The question was which of 14 crystals that contain silicon has a maximum zone-centre phonon frequency without LO shift of 836 cm⁻¹, to within 20 cm⁻¹. I calculated the maximum zone-centre phonon frequency without LO shift for one candidate at a time with SevenNet-l3i5 in SevenNet. From earlier calculations, the mean nearest-neighbour distance of each candidate is as follows:

| candidate | mean nearest-neighbour distance (Å) |
|---|---|
| SiC (R-3m) | 1.77 |
| TiSiO4 (Cmmm) | 1.84 |
| TiCoNiSi6 (Imm2) | 2.37 |
| Ni3Pd2RuSi3 (Amm2) | 2.37 |
| CoPt3Si4 (Pm) | 2.37 |
| Co2NiIrSi8 (R3m) | 2.31 |
| Pd4Si3Ge (Pm) | 2.48 |
| SiGe (Pmma) | 2.40 |
| SiSn3C4 (P-43m) | 2.03 |
| HfTi2WSi4 (Pm) | 2.50 |
| Zr2NbSiO8 (Cmmm) | 1.92 |
| Si2GeSnO8 (Cmm2) | 1.83 |
| Si6SnPb (P-42m) | 2.48 |
| NbSi2Ge4Pb (Pm) | 2.52 |

For crystals that contain silicon, previous results suggest that where the mean nearest-neighbour distance is larger, the maximum zone-centre phonon frequency without LO shift is mostly lower. I let that guide the search. I started with Zr2NbSiO8, which came out at 738 cm⁻¹. That is too low, so the next candidate had a smaller mean nearest-neighbour distance: SiC, at 1.77 Å. It gave 860 cm⁻¹. Going by a straight line through the last two results, the target should lie at a mean nearest-neighbour distance near 1.80 Å. I chose Si2GeSnO8 (1.83 Å), the closest of those not yet tried, and got 843 cm⁻¹. This crystal fits the target, so no further candidates needed checking.